Problem: at which biaxial strain in the (100) plane does the volume per atom of Pb3O4 (Pbam) reach 16.187 Å³, within 0.040 Å³? We answer this with calculations using PBEsol in VASP 6.6.1. The allowed settings are -1.5, -0.75, 0, +0.75 and +1.5 %, and no others.

Start with a run at +1.5 %. This gives 16.911 Å³.

The value so far is too high. We know that stretching a crystal usually gives it more volume. This tells us which side to search. The next setting is 0 %, and it gives 16.551 Å³.

A straight line through the last two runs reaches the target at about -1.52 %. The nearest available setting is -1.5 %. It gives 16.196 Å³.

That is close enough to 16.187 Å³. No further run is needed.